We're searching for the thickness of a film with (11-20) faces that gives GaAlN2 (P3m1) an electron affinity of 3.505 eV, plus or minus 0.020 eV, by running PBE in GPAW at several settings. One thing to keep in mind: the structures were relaxed beforehand with a different method, PBEsol. The set of possible runs is limited to 4.7, 6.3, 7.9 and 9.4 Å.

The first run, at 6.3 Å, gives 3.542 eV. That's too high, but one run doesn't tell us which way to go, so we try 7.9 Å next. It gives 3.497 eV. That is within the tolerance, so the search ends here, after two runs.